The density of crystals of space group Pmmm and the selection of a candidate

The search covered 12 crystals of space group Pmmm, and the aim was a density of 5.518 g/cm³, within 0.100 g/cm³. The density was obtained for each candidate in turn with r2SCAN in VASP 6.6.1.

The mean atomic mass of each candidate was already known and is listed in the following table.

```
candidate   mean atomic mass (u)
Sn3Pb3Te5S                 137.3
SiGe3O8                     31.2
YSc5N6                      33.1
TiSi3O8                     21.7
SiGeSn2O8                   38.8
HfTi2NbO8                   41.3
W3GeO8                      62.7
Nb3VO8                      38.1
HfTi3Ge4                    76.6
AlCu3                       54.4
Al6Cu5Ir                    56.0
HfTi2MoSi4                  60.3
```

Previous results had indicated that, among crystals of space group Pmmm, a higher mean atomic mass usually meant a higher density, and candidates were chosen with this in view.

A first calculation, for HfTi3Ge4, gave a density of 7.599 g/cm³.

As the value was above the target, YSc5N6 was calculated next, having a lower mean atomic mass, 33.1 u. It gave 4.578 g/cm³.

A straight line through the two most recent results met the target at a mean atomic mass of about 46.6 u. Since HfTi2NbO8 came nearest with 41.3 u, it was taken next and gave 6.040 g/cm³.

A straight line through the last two results put the target at a mean atomic mass of about 38.4 u. Of the candidates left, Nb3VO8 came nearest, at 38.1 u, and it gave 5.496 g/cm³.

This result met the target of 5.518 g/cm³ within the tolerance, so the crystal sought had been identified after four runs.